Adjusting the volume per atom of GaInAsN (P3m1) by varying the strain along [0001] under uniaxial stress

The task is to find the strain along [0001] under uniaxial stress at which GaInAsN (P3m1) has a volume per atom of 18.787 Å³, allowing a deviation of 0.020 Å³. To do so, we perform calculations with PBEsol in Quantum ESPRESSO 7.5. In the present case, a calculation can be run at 0, +1, +2 and +3 % only.

At +2 %, the calculated value is 19.012 Å³. The value so far is too high. We know that stretching a crystal usually gives it more volume, so the next setting to try is 0 %. It gives 18.798 Å³. With this result the target is met within the tolerance. In total the search required two runs.